Screening crystals of space group C222 for a set Young's modulus

Using SevenNet-l3i5 in SevenNet, we calculate the Young's modulus of 12 crystals of space group C222, one at a time, until we find one at 43.1 GPa within 6.0 GPa.

Earlier calculations provide the formation energy of every candidate, as listed here.

```
candidate	formation energy (eV/atom)
GaInSb2	0.0249
Zr2CoNi3Si4	-0.8285
Hf2CoNi3Si4	-0.7713
ZrMo3Si8	-0.4752
ZrHfNb2O8	-2.8809
Al5InSb2As4	-0.3290
Al3SbAs2	-0.3595
AlIn5Sb2As4	-0.2263
Ta2NbSi6	-0.5041
AuHgGe8	0.1884
ZrTi2NbO8	-2.9401
W2MoSi6	-0.3598
```

Among crystals of space group C222, a higher formation energy usually goes with a lower Young's modulus, according to earlier results. This helps us decide which candidate to try next.

Our first calculation is for W2MoSi6, with a result of 204.2 GPa.

The value lies above the target, so we turn to AuHgGe8, whose formation energy of 0.1884 eV/atom is higher. It comes out at 26.3 GPa.

Drawing a straight line through the last two results, we expect the target near a formation energy of 0.1366 eV/atom. The closest remaining candidate is GaInSb2, at 0.0249 eV/atom, which gives 43.7 GPa.

This crystal matches the target of 43.1 GPa, so the search ends after three runs.